Using the unnamed code with PBE+D3(BJ), we search for the uniaxial strain along z at which the band gap of WSe2 (P6_3/mmc) equals 0.99 eV within 0.01 eV. The runs are restricted to 0, +0.6, +1.2, +1.8, +2.4 and +3 %, and no other settings can be used.

A first run at +0.6 % yields 0.90 eV.

Since the value is too low and one run cannot indicate the direction, we try +2.4 % next. This gives 0.99 eV.

The target of 0.99 eV is met within the tolerance, and the search ends here.